We search 15 crystals of space group I4_1md for a formation energy of −3.333 eV/atom, within 0.100 eV/atom, and calculate the formation energy for one candidate at a time with LDA in VASP.

From earlier calculations, I already know the mean nearest-neighbour distance of every candidate:

| candidate | mean nearest-neighbour distance (Å) |
|---|---|
| W2Si3Ge | 2.593 |
| HfSiO4 | 1.798 |
| TiNbCN | 2.121 |
| LaMgSi | 2.792 |
| PrAlGe | 2.665 |
| ZrNbCN | 2.220 |
| LaAlSi | 2.687 |
| NbN | 2.195 |
| NdAlGe | 2.671 |
| ZrSiO4 | 1.796 |
| TaAs | 2.584 |
| MoAs | 2.525 |
| NaBiSeS | 2.805 |
| HfTiO4 | 1.951 |
| LaAlGe | 2.705 |

The choice follows a trend from earlier results. In crystals of space group I4_1md, the formation energy is mostly higher when the mean nearest-neighbour distance is larger. We start with NdAlGe, whose formation energy comes out at −0.614 eV/atom. Because the result is too high, we move to a smaller mean nearest-neighbour distance and choose HfSiO4 (1.798 Å). Its result is −3.389 eV/atom. That is close enough to −3.333 eV/atom, and the search ends with this crystal.